## Which of the crystals of space group P-43m has the wanted maximum zone-centre phonon frequency without LO shift

This search looks among 13 crystals of space group P-43m for one with a maximum zone-centre phonon frequency without LO shift of 251 cm⁻¹, within 10 cm⁻¹. Candidates are calculated one by one with r2SCAN in VASP 6.6.1. We start from known values of the bulk modulus. Earlier calculations give them for all candidates, as listed below.

```json
[
  {"candidate": "Ga4Sb3P", "bulk modulus (GPa)": 61},
  {"candidate": "Cu3AsSe4", "bulk modulus (GPa)": 69},
  {"candidate": "Cd4Se3S", "bulk modulus (GPa)": 54},
  {"candidate": "Al4P3N", "bulk modulus (GPa)": 109},
  {"candidate": "Si5Sn3", "bulk modulus (GPa)": 71},
  {"candidate": "Cu3PSe4", "bulk modulus (GPa)": 71},
  {"candidate": "Ga4PN3", "bulk modulus (GPa)": 155},
  {"candidate": "Ge5C3", "bulk modulus (GPa)": 137},
  {"candidate": "B4P3N", "bulk modulus (GPa)": 196},
  {"candidate": "Si3As4", "bulk modulus (GPa)": 66},
  {"candidate": "Al4PN3", "bulk modulus (GPa)": 163},
  {"candidate": "Al4As3P", "bulk modulus (GPa)": 80},
  {"candidate": "Al4Sb3P", "bulk modulus (GPa)": 63}
]
```

For crystals of space group P-43m, earlier results link the bulk modulus and the maximum zone-centre phonon frequency without LO shift. A higher bulk modulus mostly means a higher maximum zone-centre phonon frequency without LO shift. The choice of candidates follows this rule.

The search begins with Al4Sb3P. Its maximum zone-centre phonon frequency without LO shift is 364 cm⁻¹. Too high. A crystal with a lower bulk modulus is next. Cd4Se3S has 54 GPa and gives 255 cm⁻¹. This crystal meets the target. The search took two runs.